Search among sheets that contain phosphorus by energy above the bulk

Calculations with PBE+D3(BJ) in the unnamed plane-wave code, done for one candidate at a time, are used to find which of 13 sheets that contain phosphorus has an energy above the bulk of 1.27 J/m², within 0.04 J/m².

Known values of mean nearest-neighbour distance, from earlier calculations, are collected in the table below for all candidates.

```
candidate          form  mean nearest-neighbour distance (Å)
TiPS3      single layer                                2.150
MgTiP2S6       2 layers                                2.158
AgBiP2Se6      2 layers                                2.338
GeP            2 layers                                2.356
SiGe5AsP5  single layer                                2.340
TiGePTe2   single layer                                2.653
MoPI           3 layers                                2.551
As4P3I3        4 layers                                2.463
MoPBr      single layer                                2.509
NiPS3      single layer                                2.129
AsPS3      single layer                                2.170
VBiP2Br2       2 layers                                2.487
Cu2WP2Cl2  single layer                                2.275
```

Among sheets that contain phosphorus, a larger mean nearest-neighbour distance has mostly gone with a higher energy above the bulk in earlier results, and the search uses this as a guide.

A first calculation, for MoPI, yields an energy above the bulk of 1.33 J/m². Too high. Moving to a smaller mean nearest-neighbour distance, the next choice is VBiP2Br2 (2.487 Å), which yields 0.42 J/m². From a linear estimate through the last two results, the target lies near a mean nearest-neighbour distance of 2.547 Å. The closest remaining candidate is MoPBr, at 2.509 Å, which gives 0.97 J/m². After three runs, the search ends without a match. The results and the guiding rule place the mean nearest-neighbour distance of the wanted crystal between 2.509 Å and 2.551 Å, but no candidate not yet tried lies in that interval. Closest result: MoPI, with 1.33 J/m².